At which biaxial strain in the (0001) plane does the density of Al3NiPt (P3m1) come to 7.354 g/cm³, within 0.020 g/cm³? This was determined from MACE-MPA-0 calculations in MACE 0.3.16. Within this study, runs can be made at 0, +1, +2 and +3 % and at no other setting.

We started at +2 %, which gives 7.151 g/cm³. At this stage the result was too low. It is known that stretching a crystal usually lowers its density, so +1 % was chosen next, giving 7.255 g/cm³.

The linear estimate from the last two runs is about 0.0 %. Choosing the nearest setting, 0 %, gives 7.357 g/cm³. The result agrees with the target of 7.354 g/cm³ within the tolerance, so the search stopped here.